The pressure at which Al (fcc) reaches the entropy at 298 K I was after

For Al (fcc), I searched for the pressure that sets its entropy at 298 K to 24.08 J/(K·mol of atoms), within 0.20 J/(K·mol of atoms), using PBEsol in Quantum ESPRESSO 7.5. I could only run the calculations at 0, 3, 6 and 12 GPa, so the answer has to come from those settings.

At 0 GPa, the result is 26.84 J/(K·mol of atoms).

At the edge of the available range, the first setting gives a value above the target. The search is thus restricted to one side. Setting 3 GPa is tried next and yields 25.33 J/(K·mol of atoms).

A straight line through the last two runs reaches the target at about 5.5 GPa. The nearest setting available is 6 GPa, and it gives 24.09 J/(K·mol of atoms).

Since this is within the tolerance, there was no need for another run.